**Selection of crystals of four elements by minimum direct gap**

Among 11 crystals of four elements, a crystal with a minimum direct gap of 5.12 eV within 0.10 eV is sought. The minimum direct gap is obtained for one candidate after another from mBJ calculations in VASP. The calculations were performed on structures that had been relaxed beforehand with r2SCAN. The table below lists the known mean atomic mass for each candidate.

| candidate | mean atomic mass (u) |
|---|---|
| KLaZr2O6 (Pmm2) | 45.6 |
| ZnCd4Se2S3 (R3m) | 76.9 |
| TiSi2GeO8 (P-1) | 25.4 |
| BaZrAl2O6 (P2_1/c) | 37.9 |
| InAgTeS (I2_12_12_1) | 95.6 |
| BaAl2SnO6 (I-42m) | 40.6 |
| HfSi2GeO8 (P-1) | 36.3 |
| LaZrNO2 (Pmma) | 55.2 |
| Li8GeSnO8 (Amm2) | 20.8 |
| BaCaZr2O6 (Amm2) | 45.6 |
| Zn3CdSeS3 (R3m) | 60.5 |

The selection relies on a trend seen in earlier results for crystals of four elements: those with a higher mean atomic mass mostly have a smaller minimum direct gap.

The first candidate is BaCaZr2O6, whose minimum direct gap comes out as 4.73 eV. With the result too low, a candidate with a lower mean atomic mass is selected, namely BaAl2SnO6 at 40.6 u. It yields 2.25 eV. Contrary to the rule of thumb, the result for BaAl2SnO6 is further from the target than before. This shows that the mean atomic mass is not all that matters, and the search goes on. To raise the result, the next crystal has a lower mean atomic mass: Li8GeSnO8, at 20.8 u. Its calculation gives 5.19 eV. The crystal sought has thus been found after three runs.